## Finding the pressure that gives Cu6SeS5 (P3m1) a chosen volume per atom

We want the pressure that brings the volume per atom of Cu6SeS5 (P3m1) to 17.37 Å³. A deviation of up to 0.05 Å³ is accepted. The runs use PBE, in the unnamed code. Calculations can be run at 0, 1.5, 3 and 4.5 GPa, and at no other setting.

At 0 GPa, the starting point, the value is 17.71 Å³. The result so far is too high. Physics gives a guide here: pressure lowers the volume per atom. Following it, we choose 3 GPa and obtain 17.07 Å³. From the last two runs, a linear estimate gives roughly 1.6 GPa. The closest setting we can use is 1.5 GPa. There the value is 17.38 Å³. Done. At 1.5 GPa we get 17.38 Å³, which meets the target of 17.37 Å³.